The question is which biaxial strain in the (0001) plane brings the strain normal to the plane of ZrHf2Se5S (P3m1) to −0.4 %, within 0.1 %. It is answered with vdW-DF-C09 in SIESTA 5.4.2. The data set covers -1.6, -0.8, +0.8 and +1.6 % and no other settings.

Run 1 is at −0.8 %. The result is 0.3 %. Because a crystal that is stretched in a plane usually gets thinner across it, a value that is too high calls for a move to +1.6 %. The run with +1.6 % gives −0.8 %. The last two runs give a linear estimate of about +0.73 %. The next run is at +0.8 %, the nearest available setting. It gives −0.4 %. This is within the tolerance. The search ends here.